This entry seeks, among 11 crystals of 5 elements, one with a band gap of 2.11 eV, within 0.10 eV. The band gap is calculated for one candidate at a time with PBE in SIESTA.

Earlier calculations give the formation energy of each candidate, as listed below.

```
candidate              formation energy (eV/atom)
Cu2As2TeSe2S3 (Cm)                          0.018
Li2Pd2PtSN8 (C2/m)                          0.601
Mg4SiGe2SnN8 (P1)                          -0.735
Na12I2BrClO4 (I4/mmm)                      -1.464
Al4In4Sb3AsP4 (Cm)                         -0.249
ScAl2GaSiO8 (Cm)                           -2.682
Au2As2TeSe2S3 (Cm)                          0.078
LaYTaNbO8 (C2)                             -3.263
CoPd3Te2SeS (P3m1)                         -0.161
BiSb3PClO4 (Cm)                            -0.846
BaHfTiSnO6 (F-43m)                         -2.840
```

Earlier results for crystals of 5 elements show that those with a higher formation energy mostly have a smaller band gap. This guides the choice among the candidates.

The search opens with LaYTaNbO8, whose band gap comes out as 3.56 eV.

Since the result exceeds the target, Na12I2BrClO4 follows, its formation energy being higher at -1.464 eV/atom. The result is 2.05 eV.

That value meets the target of 2.11 eV, so this crystal is the one looked for.